The task is to find, among 12 crystals of space group C2, a crystal with a volume per atom of 25.83 Å³ within 0.60 Å³. We use PBEsol in VASP and treat the candidates one by one. Before any calculation, we have the mean atomic mass of every candidate, as follows.

```
candidate      mean atomic mass (u)
Nb6Si2CO3                     56.13
ZrHfTi2O8                     41.12
Al2GaInTe2Se2                 81.46
HfV2O6                        41.82
SiCO4                         17.35
AlIn4As3N2                    73.90
AlCuSb2P2                     66.00
Sc4ZnCdSe8                    70.67
Mg6TeSe3S2                    47.87
YSc4Al4GaN10                  29.32
AlGaInSb2As                   88.33
Mg3Zn3Ga4N8                   36.67
```

For crystals of space group C2, previous results indicate that mean atomic mass and volume per atom mostly rise together, so that a higher mean atomic mass points to a larger volume per atom. This serves as a guide in the search.

We take Nb6Si2CO3 first and obtain a volume per atom of 12.73 Å³. The value lies below the target. We therefore choose AlGaInSb2As, with a higher mean atomic mass of 88.33 u, and obtain 28.55 Å³. From a linear estimate through the last two points, the target requires a mean atomic mass near 82.79 u. The nearest remaining candidate is Al2GaInTe2Se2, at 81.46 u, which gives 25.78 Å³. The crystal therefore satisfies the condition, and the search stops here.